At which biaxial strain in the (0001) plane does the strain normal to the plane of WP (WC type) hit 1.0 %, within 0.2 %? We find out by running PBEsol calculations in VASP. The settings available for runs are -3, -1.5, +1.5 and +3 %, and only those.

At +3 %, the first result is −2.0 %.

So far the result is too low. We know that a crystal that is stretched in a plane usually gets thinner across it, so that points to +1.5 % as the next setting. It gives −1.0 %.

A straight line through the last two runs reaches the target at about −1.5 %. The nearest available setting is −1.5 %, which gives 1.0 %.

The search ends here, since this is within the tolerance. Total: three runs.

To keep things easy to follow, all runs so far are collected below in the order they were done.

```
strain (%)  normal strain (%)
3                        −2.0
1.5                      −1.0
−1.5                      1.0
```